Which strain along [001] under uniaxial stress gives BaSrNiWO6 (F-43m) a volume per atom of 13.41 Å³ within 0.01 Å³? Calculations with PET-OMat-S in UPET answer this. The accessible settings are limited to -1.6, -0.8, 0, +0.8 and +1.6 %.

Starting from +0.8 % gives 13.37 Å³. Because stretching a crystal usually gives it more volume, a value that is too low points to +1.6 % as the next setting. That run gives 13.41 Å³. This meets the target within the tolerance, which ends the search.